Search over biaxial strain in the (001) plane for a specified mean nearest-neighbour distance of AlSb (zinc blende)

This memo sets out a search for the biaxial strain in the (001) plane giving AlSb (zinc blende) a mean nearest-neighbour distance of 2.6453 Å within 0.0010 Å, using SevenNet-l3i5+D3(BJ) calculations in SevenNet. Calculations can only be run at the following settings: -4.5, -3, -1.5 and 0 %.

A first calculation at -3 % yields 2.6521 Å. Because stretching a crystal usually moves its atoms apart, a value that is too high points towards -4.5 %. That setting is run next and yields 2.6453 Å. The value falls within tolerance, which concludes the search after two runs.